The target is a transverse speed of sound of 1.507 km/s, with a tolerance of 0.090 km/s. There are 16 crystals that contain magnesium to choose from. Each transverse speed of sound comes from a PBEsol calculation in the unnamed code.

Each candidate has a known volume per atom from previous calculations. The table shows these values.

```
candidate    structure  volume per atom (Å³)
NaMgAs          P4/nmm                  22.7
MgZnGeSnO6          R3                  10.6
Mg2ZnCdO4       P4/mmm                  10.6
Mg2Zn3CdO6        P31m                  12.4
Y3MgO            Pm-3m                  21.8
Mg2Cd2HgTe5        R3m                  33.9
MgSiP2           I-42d                  20.7
MgZnCd2Te4         I-4                  32.3
MgCr4CdSe8       F-43m                  21.5
MgPd2Pt5        I4/mmm                  14.8
MgAg2SnTe3S         Cc                  29.9
MgZnSe2            R3m                  24.2
MgCdSeS           P3m1                  25.3
Mg2Zn2TeSe3        R3m                  25.7
MgZn5Te5S         P3m1                  27.2
Ca2MgHg3O6        C2/m                  15.7
```

For crystals that contain magnesium, earlier data link volume per atom and transverse speed of sound in opposite directions. A larger volume per atom mostly comes with a lower transverse speed of sound. The search follows this link. The first crystal tried is MgPd2Pt5, with a transverse speed of sound of 2.304 km/s. The result is above the target. The next candidate should have a larger volume per atom. That is NaMgAs, at 22.7 Å³, which gives 2.655 km/s. NaMgAs did not follow the tendency. Its result is further from the target. The volume per atom is not the whole story, and the search goes on. Since the result was above the target, I moved to Mg2Cd2HgTe5, with a larger volume per atom of 33.9 Å³, and got 1.543 km/s. This crystal meets the target. No further candidates were checked.